To identify which of 12 crystals that contain bismuth has a shear modulus of 35.2 GPa within 3.0 GPa, we compute the shear modulus of individual candidates sequentially with MACE-MPA-0+D3(BJ) in MACE.

Previously calculated values of the formation energy are available for all candidates and are reported in the table that follows.

\begin{tabular}{lrr}
\hline
candidate & structure & formation energy (eV/atom) \\
\hline
Sr2TaBiO6 & C2/m & -2.78 \\
Bi4TeSe4O & Cm & -0.51 \\
KHf2BiO6 & Amm2 & -2.93 \\
AgBiSbI & R3m & -0.20 \\
AlIn3Bi4 & P3m1 & 0.12 \\
Na2BiSbO6 & R3 & -1.64 \\
In3BiTe5Se & Cm & -0.26 \\
CsZr2BiO6 & P4/mmm & -2.65 \\
Bi4TeSe2S3 & P2/m & -0.39 \\
LaScAlBiO6 & R3 & -3.06 \\
TaPb2BiO6 & C2/m & -1.95 \\
Sr2TaBiO6 & P2\_1/c & -2.69 \\
\hline
\end{tabular}

Among crystals that contain bismuth, previous calculations indicate that a higher formation energy generally accompanies a lower shear modulus, and the selection is made accordingly. We begin with Bi4TeSe4O, for which the shear modulus comes out as 12.3 GPa. With the result too low, Na2BiSbO6 is selected for its lower formation energy (−1.64 eV/atom). Its calculated value is 36.3 GPa. This crystal is therefore the one sought, and the search ends after two runs.